The target is a Debye temperature of 505.7 K, within 10.0 K. The candidates are 11 crystals of space group R-3m that contain phosphorus. Each is calculated in turn with PBEsol in SIESTA 5.4.2.

We already know the mean atomic mass of every candidate. The table lists these values.

| candidate | mean atomic mass (u) |
|---|---|
| Ba2PBr | 96.38 |
| Mg6AsP3 | 31.37 |
| K4SnP2 | 48.15 |
| K4PbP2 | 60.79 |
| Ca2PCl | 36.65 |
| InP | 72.90 |
| Mg6As3P | 40.16 |
| Ba2PI | 108.13 |
| Ca2PI | 59.51 |
| AlP | 28.98 |
| Ca2PBr | 47.76 |

Among crystals of space group R-3m that contain phosphorus, a higher mean atomic mass mostly goes with a lower Debye temperature. Earlier results show this. We use it to pick the next candidate.

The first calculation is for Mg6AsP3. It yields 460.3 K. The value falls short of the target. We pick a lower mean atomic mass. AlP has 28.98 u and yields 510.6 K. That is the crystal we wanted. The search took two runs.